### Finding the pressure that gives MgZn3O4 (Cm) a set band gap

PBEsol calculations in VASP 6.6.1 are used to find the pressure at which MgZn3O4 (Cm) has a band gap of 1.34 eV, to within 0.01 eV. The available settings are 0, 2.5, 5 and 7.5 GPa, and no runs can be made at other values.

The first run, at 0 GPa, gives 1.23 eV. The first run used a setting at one end of the available range, and its value came out too low. Only settings on one side remain, so the next run uses 5 GPa. It gives 1.30 eV. A straight line through the last two runs reaches the target at about 7.9 GPa. Nearest available setting: 7.5 GPa, giving 1.34 eV. This is within the tolerance, so the search ends.